Tuning the volume per atom of ZrHf4NbN6 (P3m1) by biaxial strain in the (0001) plane

The biaxial strain in the (0001) plane is sought at which ZrHf4NbN6 (P3m1) has a volume per atom of 11.76 Å³, with a tolerance of 0.04 Å³. Calculations with r2SCAN in VASP 6.6.1 decide the question. The set of permitted settings is restricted to -3, -1.5, 0, +1.5 and +3 %.

A first calculation at +3 % returns 11.84 Å³.

The setting +1.5 % is chosen next, since the value so far is too high and stretching a crystal usually gives it more volume. The calculation at +1.5 % gives 11.65 Å³.

Between the neighbouring settings +1.5 % and +3 % the result passes 11.76 Å³, yet both results lie outside the tolerance. The best available setting is +3 %, giving 11.84 Å³. A linear estimate puts the target at roughly +2.4 %.